### A target effective electron mass among crystals of space group C2

Which of 9 crystals of space group C2 has an effective electron mass of 0.526 mₑ, within 0.050 mₑ? We calculate the effective electron mass with WC in SIESTA, one candidate after another. The calculations start from crystal structures relaxed with PBEsol. Previous calculations already determine the minimum direct gap for every candidate, which the table summarises.

```
candidate   minimum direct gap (eV)
Hf3GeO8                        5.05
Sn2Se3S                        1.16
AlGa2As2P                      1.34
Ge2CO6                         3.71
Si3Ge2SnN8                     2.48
LuScSi2O7                      4.82
SiO2                           6.37
LaYNb2O8                       3.64
Si2Se3S                        2.52
```

For crystals of space group C2, earlier results link a larger minimum direct gap to a mostly larger effective electron mass, and the search relies on this link. The search starts at LuScSi2O7, whose effective electron mass is 1.957 mₑ. The result is too high. A smaller minimum direct gap points to Sn2Se3S, with 1.16 eV, and the calculation gives 0.197 mₑ. The last two results, joined by a straight line, point to a minimum direct gap of about 1.84 eV. Among the candidates left, AlGa2As2P with 1.34 eV is nearest, and its result is 0.099 mₑ. The result for AlGa2As2P goes against the rule of thumb and away from the target, showing that the minimum direct gap does not settle the question alone. Since the result is too low, the next candidate has a larger minimum direct gap. We choose Si2Se3S (2.52 eV) and obtain 0.510 mₑ. The result matches the target within the tolerance, which identifies this crystal as the one sought.